Tuning the volume per atom of YW6P4Cl4 (P-1) by strain along [010] under uniaxial stress

Question: at which strain along [010] under uniaxial stress does the volume per atom of YW6P4Cl4 (P-1) reach 18.50 Å³, within 0.02 Å³? Answered by calculations with PBE in Quantum ESPRESSO 7.5. Only the settings -2.4, -1.6, -0.8 and 0 % are available for calculation.

Starting at 0 %: 18.82 Å³. The value so far is too high. Since stretching a crystal usually gives it more volume, the next setting is -0.8 %, on the side this indicates. It gives 18.71 Å³. By a straight line through the last two points, the target lies at about -2.33 %. Next run at -2.4 %, the nearest possible setting, gives 18.51 Å³. This is close enough to the target, and the search ends here after three runs.